## Pressure as a handle on the volume per atom of SrZrO3 (Imma)

For SrZrO3 (Imma), we want the pressure that gives a volume per atom of 12.98 Å³ within 0.05 Å³. Calculations with PBEsol in the unnamed code settle this. Keep in mind that runs can be done only at -2, -1, 0, 0.3, 1.5, 3, 5 and 10 GPa.

Our first run is at 0 GPa. It yields 13.70 Å³. Because pressure lowers the volume per atom, a value that is too high calls for 3 GPa next. This run gives 13.46 Å³. A straight line through the two latest results hits the target at about 9.00 GPa. The closest setting is 10 GPa, with a result of 12.95 Å³. That is within the tolerance, which ends the search after three runs.